For GeC (wurtzite), the pressure is sought at which the lattice parameter c amounts to 5.2652 Å, with a tolerance of 0.0020 Å. Calculations with r2SCAN+D3(BJ) in GPAW serve to find it. The settings open to calculation are restricted to 0, 1.5, 3 and 4.5 GPa.

At 0 GPa, the first run yields 5.2912 Å. The value obtained so far is too high. Since pressure usually shortens the lattice parameters, the next run is made at 1.5 GPa, which gives 5.2782 Å. If the last two runs are joined by a straight line, the target is reached at about 3.0 GPa. The nearest setting that can be used is 3 GPa, where the value is 5.2657 Å. The deviation from the target of 5.2652 Å is within the tolerance, so the search stops here, after three runs in all.